Among 10 crystals of three elements, which one has a band gap of 0.80 eV, within 0.10 eV? We calculate the band gap one candidate at a time with SCAN in GPAW 26.7.0. Before any of this, the structures had been relaxed with a different method, PBE.

The table below gives the mean atomic mass, which we already have for each candidate.

| candidate | mean atomic mass (u) |
|---|---|
| InAuSn2 (Heusler) | 137 |
| GaAlP2 (R3m) | 40 |
| NaLiS2 (P3m1) | 24 |
| HfTiO4 (Cmmm) | 48 |
| HfSiO4 (F-43m) | 45 |
| TiGa2Ag (Heusler) | 74 |
| SiGe6Pb (Amm2) | 84 |
| KBiS2 (R-3m) | 78 |
| Ga3As2P (P3m1) | 65 |
| GePb3C2 (I-4m2) | 120 |

Earlier results for crystals of three elements show that a higher mean atomic mass mostly goes with a smaller band gap, and we use that to pick the next candidate. We start with GePb3C2, and its band gap comes out as 0.00 eV. We're below the target, so we pick SiGe6Pb, whose mean atomic mass of 84 u is lower. That gives 0.00 eV. Since that is too low, Ga3As2P, with a lower mean atomic mass of 65 u, is next. Result: 0.87 eV. With 0.87 eV, Ga3As2P meets the target of 0.80 eV. The search took three runs.